The aim is the isotropic strain that brings the band gap of Na3Sb (P6_3/mmc) to 0.43 eV, within 0.01 eV. Calculations with PBEsol in the unnamed code answer this. The accessible settings are limited to -3, -2.25, -1.5, -0.75 and 0 %.

A first run at -1.5 % gives 0.54 eV.

The value is too high. Since a single run gives no direction, a second run follows at 0 %, giving 0.43 eV. This meets the target within tolerance, which ends the search.